# Finding the pressure at which BN (zinc blende) reached a chosen bulk modulus

Our goal was a bulk modulus of 385.25 GPa, within 1.00 GPa, for BN (zinc blende). The question was which pressure gave this, and we found out by calculation with PBEsol in Quantum ESPRESSO. We could only run calculations at 0, 2, 4 and 6 GPa, so we limited the search to these settings.

As a starting point we chose 4 GPa. The result was 400.20 GPa.

The result was too high. With only one point we could not know which way to go, so a second run at 2 GPa followed. It gave 392.92 GPa.

Using a linear estimate from the last two runs, we expected the target at about -0.1 GPa. The run at 0 GPa, the nearest available setting, gave 385.57 GPa.

Since this was close enough to the target of 385.25 GPa, no further runs were needed.